Which biaxial strain in the (001) plane yields the wanted volume per atom in WSiGe (I4mm)

At what biaxial strain in the (001) plane does the volume per atom of WSiGe (I4mm) reach 14.773 Å³, within 0.030 Å³? Calculations with LAK in VASP 6.6.1 answer this. Runs are possible only at -0.75, 0, +0.75 and +1.5 %.

We start at 0 % and get 14.405 Å³. So far the result is too low. We know that stretching a crystal usually gives it more volume. That points to +0.75 %, which gives 14.581 Å³. A straight line through the last two results points to +1.57 %. The nearest setting we can use is +1.5 %. It gives 14.760 Å³. That is within the tolerance, so no further run is needed. Total: three runs.